At which biaxial strain in the (001) plane does the phonon-limited hole mobility at 300 K normal to the strained plane of CdSe (zinc blende) come to 67.22 cm²/(V s), within 1.00 cm²/(V s)? We answer this with PBEsol calculations in Quantum ESPRESSO. Mobilities combine HSE06 bands (VASP) with GGA electron–phonon couplings (Quantum ESPRESSO). Calculations are available only at -1, -0.5, 0, +0.5 and +1 %.

The calculation at -1 %, the starting point, gives 47.88 cm²/(V s). At the extreme setting the first result was too low, which leaves settings on one side only. The next run, at -0.5 %, gave 48.16 cm²/(V s). The last step moved in the right direction but not far enough, so the next run is at +0.5 %, further on. It gives 55.70 cm²/(V s). We continue in the same direction to +1 %, since the previous step did not go far enough. This gives 67.25 cm²/(V s). This meets the target: at +1 %, the value is 67.25 cm²/(V s). Exactly 67.22 cm²/(V s) would follow at about +0.999 %, by interpolation between the runs.